## Identifying a crystal with a given maximum gap near the Fermi level among point defects in crystals that contain tin

Objective: one of 17 point defects in crystals that contain tin with a maximum gap near the Fermi level of 2.97 eV, to within 0.10 eV. Method: PBE in the unnamed code, one candidate per run.

From earlier calculations, the candidates have the following changes in volume per atom:

| candidate | crystal structure | defect | change in volume (%) |
|---|---|---|---|
| Mg2SiSnO6 | R3 | In-doped, cell of 40 atoms | 4.8 |
| SiGe2Sn3C6 | Cm | B-doped, cell of 36 atoms | -2.4 |
| SnP2O7 | P-1 | N-doped, cell of 40 atoms | 0.2 |
| MgCdSn2O6 | R3 | Bi-doped, cell of 40 atoms | 1.9 |
| SnSiO4 | Cmmm | 25% Ga | 3.5 |
| SiSn3C4 | Amm2 | 25% B | -1.6 |
| SnPbSeS | R3m | 14.3% N | -1.6 |
| Cd2SnO4 | Pbam | Al-doped, cell of 28 atoms | -1.8 |
| SnPb4Te2Se3 | Cm | I-doped, cell of 30 atoms | 1.0 |
| MgGeSnO5 | Amm2 | F-doped, cell of 48 atoms | 1.7 |
| Si4Ge5Sn | I-4m2 | Al-doped, cell of 30 atoms | 0.7 |
| ZnSnF6 | Pm | Pb-doped, cell of 32 atoms | 2.1 |
| GeSnP4O14 | P1 | 12.5% Si | 1.9 |
| ScAuSn | half-Heusler | Hf-doped, cell of 24 atoms | -0.1 |
| Si3SnO8 | Immm | Ag-doped, cell of 48 atoms | 3.1 |
| MgZnSn4O10 | Amm2 | Sb-doped, cell of 48 atoms | 0.8 |
| Cs2SnI3Br3 | Fmm2 | Te-doped, cell of 36 atoms | 0.4 |

Earlier results for point defects in crystals that contain tin show that a larger change in volume per atom mostly accompanies a larger maximum gap near the Fermi level. This trend guides the choice of candidates. The search starts with Ag-doped Si3SnO8: 2.46 eV. The last value lies below the target. Moving to a larger change in volume per atom, SnSiO4 with 25% Ga (3.5 %) is calculated, and 1.74 eV is obtained. Contrary to the rule, the result for SnSiO4 with 25% Ga is further from the target. Change in volume per atom therefore does not fully control the result. Since the value falls short of the target, In-doped Mg2SiSnO6 comes next, with a larger change in volume per atom of 4.8 %. It gives 3.03 eV. In-doped Mg2SiSnO6 meets the target with 3.03 eV (target 2.97 eV), after three runs.